The density of Hf2Nb2CN3 (Pm) was calculated with UPET at the PET-OMat-S level for several values of the biaxial strain in the (001) plane, until a value of 10.616 g/cm³ was reached within 0.010 g/cm³. The search is limited to the values -0.75, 0, +0.75 and +1.5 %, at which calculations can be performed.

The first calculation, performed at 0 %, yielded 10.711 g/cm³. The value obtained so far was too high. Since stretching a crystal usually lowers its density, the search moved to +1.5 %, which gave 10.525 g/cm³. From a straight line through the two most recent points, the target is expected at about +0.77 %. The run at +0.75 %, the nearest available setting, yielded 10.617 g/cm³. The deviation from the target of 10.616 g/cm³ is smaller than the tolerance, and the search was stopped at this point.